# Finding the biaxial strain in the (100) plane that gives ZrHf3O8 (Pmm2) the wanted effective electron mass

What we want is the biaxial strain in the (100) plane at which ZrHf3O8 (Pmm2) has an effective electron mass of 1.04 mₑ, give or take 0.01 mₑ. To find it, we run PBE calculations in SIESTA. Before any of these calculations, the crystal structures had been relaxed with PBEsol, which is another method. The runs available to us cover -1.6, -0.8, 0, +0.8 and +1.6 %, and nothing in between.

Our first run is at 0 %, and it returns 1.02 mₑ. Lower than we want. A single run can't show the direction, so we take −0.8 % next and get 0.84 mₑ. Since that was the wrong way, the next setting is +0.8 %, on the other side, with 1.04 mₑ. Here the result is inside the tolerance, and the search is done after three runs.